For GaIn3Te3Se (Immm), which share of In replaced by Al brings the volume per atom to 27.621 Å³, give or take 0.200 Å³? We find out by running WC in SIESTA 5.4.2. Keep in mind that the runs are limited to 0, 33.3, 66.7 and 100 %.

The first run, at 100 %, gives 23.813 Å³. We started at the edge of the range and landed too low. From here the search can only go one way, so we try 33.3 %. This gives 26.558 Å³. A straight line through the last two runs reaches the target at about 7 %. The nearest available setting is 0 %, and it gives 27.555 Å³. This is within the tolerance, and no further runs are needed.

The following table gathers the runs discussed above and keeps the order in which they were run.

| share replaced (%) | volume per atom (Å³) |
|---|---|
| 100 | 23.813 |
| 33.3 | 26.558 |
| 0 | 27.555 |